The mean nearest-neighbour distance of AlAgTe2 (I-42d) depends on the pressure. We look for the pressure at which it equals 2.65 Å, within 0.01 Å. All runs use HSE06 in VASP 6.6.1. Runs are possible only at the settings 0, 1.5, 3 and 4.5 GPa.

At 0 GPa, the calculation gives 2.67 Å.

We have a value that is too high. It is known that pressure usually brings the atoms closer together. That points the search toward 1.5 GPa. With 1.5 GPa we obtain 2.65 Å.

The tolerance is met. The search took two runs.